**Selecting among crystals of space group P2/m by effective hole mass**

Calculations with PBE in FLEUR MaX-R8.1 are run on one candidate at a time to find which of 10 crystals of space group P2/m has an effective hole mass of 1.28 mₑ, within 0.06 mₑ.

The following table lists the candidates together with their band gap, which earlier calculations had already provided.

| candidate | band gap (eV) |
|---|---|
| AlInCu2O4 | 0.924 |
| Mg2ZnGeO4 | 1.637 |
| Sc2AlGaN4 | 1.140 |
| YScAlGaN4 | 0.737 |
| YSc2AlN4 | 0.322 |
| Mg7ZnO8 | 3.638 |
| LaSc2AlN4 | 0.388 |
| Si3GeO8 | 3.533 |
| Sc7InN8 | 0.418 |
| HfSi3O8 | 1.838 |

In earlier results for crystals of space group P2/m, a larger effective hole mass mostly appears together with a larger band gap, and the search used this relation to decide which candidates to calculate. The search begins with YSc2AlN4, and the calculation gives 0.33 mₑ. The result is too low. A crystal with a larger band gap is chosen next, namely HfSi3O8, with 1.838 eV, and the calculation gives 1.71 mₑ. The last two results, joined by a straight line, point to a band gap of about 1.366 eV. Since Sc2AlGaN4 comes nearest among those left, with 1.140 eV, it is calculated next and gives 0.57 mₑ. A linear estimate from the last two results suggests a band gap of about 1.575 eV. Among the crystals not yet calculated, Mg2ZnGeO4 is the closest, at 1.637 eV, and its result is 1.27 mₑ. This crystal is the one that was looked for, and the search stopped here.